### Setting the pressure to match a wanted band gap for Si3SnO8 (C2/m)

We want to find the pressure at which Si3SnO8 (C2/m) has a band gap of 5.74 eV, give or take 0.02 eV. The runs use HSE06 in VASP. The structures used here were relaxed beforehand with PBEsol. Calculations are possible at 0, 3, 6 and 9 GPa, and at no other settings.

Running at 0 GPa first, we obtain 5.31 eV.

With the first run at the end of the range already too low, every remaining candidate lies on one side. The workflow picks 3 GPa and obtains 5.46 eV.

Going by a straight line through the two latest results, the target should be at roughly 8.6 GPa. So we take 9 GPa, the nearest available, and obtain 5.75 eV.

This meets the target within the tolerance. The search took three runs in total.